Target: a volume per atom of 22.90 Å³ for Si4Sn (Cm), within 0.03 Å³. Variable: biaxial strain in the (010) plane. Method: MACE-MPA-0 in MACE 0.3.16. Runs are available only at -1, -0.5, 0, +0.5 and +1 %.

Starting at 0 %, the calculation gives 23.17 Å³. The last result was too high. Given that stretching a crystal usually gives it more volume, -0.5 % is chosen next. It yields 23.03 Å³. From a straight line through the two latest results, the target is expected near -0.96 %. At -1 %, the nearest setting available, the result is 22.89 Å³. The target was 22.90 Å³. This result is within tolerance, and the search stops here.